At which strain along [001] under uniaxial stress does the transverse strain of ZrHfSi2O8 (I-4) come to 0.3 %, within 0.1 %? This is determined here by calculations with PBEsol, carried out in GPAW. Runs can be performed at -2, -1, +1 and +2 %, and at no settings in between.

The search begins at -2 %, with a result of 0.5 %. At this point the result is too high. It is known that a crystal that is stretched in one direction usually shrinks across it. This points the search toward -1 %, where the value is 0.2 %. Since this falls within the tolerance, the search is finished. By interpolation between the results, a value of exactly 0.3 % corresponds to about -1.33 %.